### Finding the strain along [1-100] under uniaxial stress that gives La2FeBiO6 (R-3) a target volume per atom

This work finds, by r2SCAN calculations with VASP 6.6.1, the strain along [1-100] under uniaxial stress for which the volume per atom of La2FeBiO6 (R-3) equals 14.54 Å³ to within 0.01 Å³. Runs are available at -1.6, -0.8, 0, +0.8 and +1.6 % and at no intermediate values.

The first run, at 0 %, gives 14.49 Å³. At this stage the result is too low. It is known that stretching a crystal usually gives it more volume. The search therefore moves to +0.8 %, which yields 14.52 Å³.

A straight line through the last two runs reaches the target near +1.33 %. The nearest available setting, +1.6 %, gives 14.55 Å³. This value is within the tolerance, and the search stops here after three runs.